**Finding the biaxial strain in the (001) plane that gives Sn2SeS (Amm2) a chosen volume per atom**

The task is to find the biaxial strain in the (001) plane that brings the volume per atom of Sn2SeS (Amm2) to 25.278 Å³, within 0.030 Å³. Each run is a rev-vdW-DF2 calculation in VASP. Only the settings -1.5, -1, -0.5 and 0 % are open to us.

First run: at 0 %, the result is 25.489 Å³.
At this point the value is too high. A known fact helps here: stretching a crystal usually gives it more volume. It points the search toward −0.5 %. The value for −0.5 % is 25.274 Å³.
The result is close enough to 25.278 Å³. The search is complete after two runs.